Share of Nb replaced by Ti and the distance to the site's neighbours of Nb2CN (R-3m)

The task is to find the share of Nb replaced by Ti that brings the distance to the site's neighbours of Nb2CN (R-3m) to 2.2350 Å. A deviation of up to 0.0030 Å is accepted. We use PBE in the unnamed plane-wave code. Only the settings 0, 7.14, 12.5 and 25 % are available for runs.

First, a run at 7.14 %. It gives 2.1946 Å. This lies below the target. To learn which way to go, a second run follows at 25 %. It yields 2.1817 Å.

This moved away from the target. We turn to the other side, at 0 %. The result is 2.2342 Å. The value falls within the tolerance. The search took three runs in all.